## Finding the pressure that gives AlBiAsP (Pmm2) the required density

To find the pressure that gives AlBiAsP (Pmm2) a density of 5.278 g/cm³ (within 0.009 g/cm³), we ran a series of PBEsol calculations in VASP. For this question, the choice is limited to 0, 0.5, 1 and 2 GPa, since those are the only settings at which runs are possible.

Starting at 0 GPa, we obtain 5.235 g/cm³. At this point the result is too low. It is known that pressure raises the density. Following that, the next run uses 0.5 GPa, and the value there is 5.280 g/cm³. This is acceptably close to the target of 5.278 g/cm³, so the search is complete. By interpolation between the runs, the value would hit 5.278 g/cm³ exactly at roughly 0.478 GPa.